**Zn5Te3S2 (R3m): adjusting strain along [1-100] under uniaxial stress to reach a set band gap**

Task: find the strain along [1-100] under uniaxial stress at which the band gap of Zn5Te3S2 (R3m) reaches 0.165 eV, within 0.006 eV. Calculations with PBEsol in VASP 6.6.1 answer this. At -2.25, -1.5, -0.75 and 0 % a run is possible, and at no other setting.

At −1.5 %, the first result is 0.206 eV. Above target. A second run at 0 % is needed to see the direction, and it gives 0.290 eV. By a linear estimate, the target lies near −2.23 %. The next run uses the nearest setting, −2.25 %, and returns 0.165 eV. Here the search ends, since the result is within the tolerance.